To find which of 11 crystals of space group P3m1 has a minimum direct gap of 0.414 eV within 0.100 eV, candidates are calculated singly with LDA in ABINIT 10.8.3. Geometries were taken from a prior relaxation with r2SCAN.

For each candidate, the mean atomic mass is known in advance:

\begin{tabular}{lr}
\hline
candidate & mean atomic mass (u) \\
\hline
TiSiC2 & 25 \\
ScBN2 & 21 \\
Si7Ge & 34 \\
Ga2InBN4 & 40 \\
AlBN2 & 16 \\
SiC & 20 \\
SrGaSnH & 69 \\
YSc3In4N8 & 50 \\
Sc3GaIn4N8 & 48 \\
Mg3SeS2 & 36 \\
Y3ScO6 & 41 \\
\hline
\end{tabular}

For crystals of space group P3m1, earlier results link the mean atomic mass to the minimum direct gap: where the mean atomic mass is higher, the minimum direct gap is mostly smaller. The choice of candidates follows this. For ScBN2, the first candidate, the minimum direct gap comes out as 1.915 eV. The target lies below this value, so Ga2InBN4, at a higher mean atomic mass of 40 u, is calculated next: 1.044 eV. By a straight line through the two latest results, the target lies near a mean atomic mass of 54 u. The nearest remaining candidate is YSc3In4N8, with 50 u, which gives 1.058 eV. The result for YSc3In4N8 moved away from the target, against the rule of thumb. So the mean atomic mass is not all that counts, and the search goes on. Since the value is above the target, SrGaSnH is chosen for its higher mean atomic mass of 69 u. Its result is 0.368 eV. This is the crystal that was looked for, and the search ends.